The mean nearest-neighbour distance of TaW3Mo2 (Amm2) depends on the shear strain between [100] and [001]. Runs with PET-OMat-S in UPET 0.3.1 are used to find where it comes to 2.6583 Å, within 0.0040 Å. Runs can only be done at 0, +2.25, +4.5 and +6.75 %. Nothing in between is available.

The search begins at +2.25 %, with a result of 2.7172 Å. The value is above the target. To find the direction, a second run is made at +6.75 %, giving 2.6594 Å. This meets the tolerance, which ends the search after two runs.